Finding the biaxial strain in the (010) plane that gives Cs2Pb2IBr5 (Cmmm) a chosen band gap

At what biaxial strain in the (010) plane does the band gap of Cs2Pb2IBr5 (Cmmm) come to 1.350 eV, within 0.006 eV? I answered this with LDA calculations in CP2K. Because the available runs cover just -0.8, 0, +0.8 and +1.6 %, the question can only be answered to the resolution of these settings.

I started at -0.8 %, which gives 1.204 eV. The first run used the setting at one end of the available range, and the value it gave was too low. This meant that only the settings on one side of it were left to try, so the next run used 0 %, which gave 1.290 eV. A straight line through the last two runs reaches the target at about +0.56 %. The nearest available setting is +0.8 %, which gives 1.337 eV. The change was in the right direction but too small, so a run was made further along at +1.6 %, giving 1.353 eV. The result is within the tolerance of the target, so the search finished after four runs.